# Tuning the density of ZnS (R3m) through the biaxial strain in the (0001) plane

For ZnS (R3m), the density is to be brought to 3.97 g/cm³, within 0.01 g/cm³, by varying the biaxial strain in the (0001) plane. Calculations with r2SCAN in VASP supply the values. Calculations are available only at 0, +1.5, +3 and +4.5 %.

The search begins at 0 %, which gives 4.14 g/cm³.

So far the result is too high. It is known that stretching a crystal usually lowers its density. The search therefore moves to +3 %, which gives 3.97 g/cm³. The target was 3.97 g/cm³. This result is within the tolerance, so no further run is needed.